For Al5GaN6 (P31m) I looked for the biaxial strain in the (10-10) plane that gives an effective hole mass of 0.724 mₑ, accepting a deviation of up to 0.005 mₑ. The calculations were done with LDA in Quantum ESPRESSO. Runs are available only at -1, 0, +1 and +2 %.

A first calculation at 0 % yields 0.701 mₑ. Too low. A single run gives no direction, so I added a run at +1 % and got 0.724 mₑ. That meets the target within tolerance. I ended the search after two runs.